Solution: choosing the pressure that gives Al2GaSb2As (Imm2) its wanted band gap

Question: which pressure gives Al2GaSb2As (Imm2) a band gap of 1.161 eV, within 0.007 eV? It is answered by runs with HSE06@PBE in GPAW. All structures come from an earlier relaxation with PBEsol, a different method. Runs can be done only at 0, 1.5, 3, 4.5 and 6 GPa.

Starting at 3 GPa, the result is 1.198 eV. The result lies above the target. To find the direction, a second run is made at 4.5 GPa: 1.229 eV. By a linear estimate from the last two runs, the target lies near 1.2 GPa. The closest setting available, 1.5 GPa, gives 1.161 eV. That result is close enough to the target of 1.161 eV, and the search stops after three runs.